The search covers 17 crystals of space group I4/mmm that contain chlorine, looking for a volume per atom of 35.25 Å³ with a tolerance of 0.80 Å³. Each candidate is calculated separately with PET-OMat-S in UPET. The search can draw on the mean atomic mass, which is known for every candidate:

\begin{tabular}{lr}
\hline
candidate & mean atomic mass (u) \\
\hline
Na3BrCl2 & 37 \\
Rb5H4Cl & 47 \\
Tl2CdCl4 & 95 \\
K2CdCl4 & 47 \\
Sc2VS4Cl2 & 38 \\
Cs2SnI4Cl2 & 107 \\
Ba2CuI2Cl4 & 82 \\
Mg4Cd2P2I5Cl & 75 \\
Li5BrCl4 & 26 \\
K4Na2MnCl8 & 36 \\
Cs3RbCl4 & 78 \\
Cs2InBiBr4Cl2 & 98 \\
Li6VBr4Cl4 & 37 \\
Mg4Cd2P2ICl5 & 49 \\
Sc2TiS4Cl2 & 37 \\
Sr2CuI2Cl4 & 70 \\
K3Cd2Cl7 & 49 \\
\hline
\end{tabular}

Earlier results for crystals of space group I4/mmm that contain chlorine show that those with a higher mean atomic mass mostly have a larger volume per atom, and this guides the choice of candidates. The search opens with Sc2TiS4Cl2, at 28.87 Å³. This is too low, so a crystal with a higher mean atomic mass is next: Sr2CuI2Cl4, with 70 u. It gives 34.38 Å³. The last two results, taken along a straight line, suggest a mean atomic mass of roughly 75 u. Among the candidates left, Mg4Cd2P2I5Cl with 75 u is the closest match and gives 27.88 Å³. The step to Mg4Cd2P2I5Cl led away from the target, against the rule of thumb, so the mean atomic mass cannot be the whole story. The search carries on. With the result below the target, the search moves to a higher mean atomic mass and takes Cs2InBiBr4Cl2 (98 u), which gives 41.40 Å³. A straight line through the last two results puts the target at a mean atomic mass of about 88 u. Of the remaining candidates, Ba2CuI2Cl4 comes nearest with 82 u and gives 35.14 Å³. With this result the crystal sought is found, and no further candidates are examined.